For WMoO6 (Amm2), we search for the pressure that gives a density of 5.58 g/cm³ within 0.01 g/cm³. The runs use PBE in VASP. Calculations are available only at 0, 1.5, 3, 4.5 and 6 GPa.

A first run at 0 GPa yields 5.38 g/cm³. Because pressure raises the density, a result that is too low points to 1.5 GPa. That setting gives 5.45 g/cm³. A straight line through the last two runs reaches the target at about 4.3 GPa. The nearest available setting is 4.5 GPa. It gives 5.57 g/cm³. The target is reached within the tolerance. In total, three runs were made.